I searched 11 films that contain nitrogen for a band gap of 1.087 eV, with a tolerance of 0.040 eV, calculating one candidate at a time with PBEsol in the unnamed plane-wave code.

Here is the mean nearest-neighbour distance for each candidate, taken from earlier calculations:

```
candidate        crystal structure                     film  mean nearest-neighbour distance (Å)
Nb4CrN5(110)                I4/mmm                    8.6 Å                               2.1000
CdGeN2(010)                 Pna2_1                   13.7 Å                               1.9295
Ga2PN(11-20)                  P3m1                    5.3 Å                               2.0034
AlGa3PN3(010)                   Cm                    6.7 Å                               1.9209
Ta2WCN2(010)                  Amm2                    4.4 Å                               2.1070
Hf3CN2(001)                   Immm                   14.5 Å                               2.2166
Sc2InN3(10-10)               P-3m1                   11.1 Å                               2.1184
MgZn2N2(11-20)               P-3m1                    9.9 Å                               1.9292
MgCd3Ge4N8(010)                  –  14 Å, Mg at the surface                               1.9202
VWN2(100)                     Imm2                    5.6 Å                               2.0092
ZrHfCN(11-20)                  R3m                    4.9 Å                               2.1807
```

Among films that contain nitrogen, a larger mean nearest-neighbour distance has mostly gone with a smaller band gap in earlier results. I relied on that when picking candidates. I started with CdGeN2(010), which gives 1.018 eV. The value is too low, so MgCd3Ge4N8(010) is tried next for its smaller mean nearest-neighbour distance of 1.9202 Å. It gives 1.092 eV. This crystal is the one I was searching for.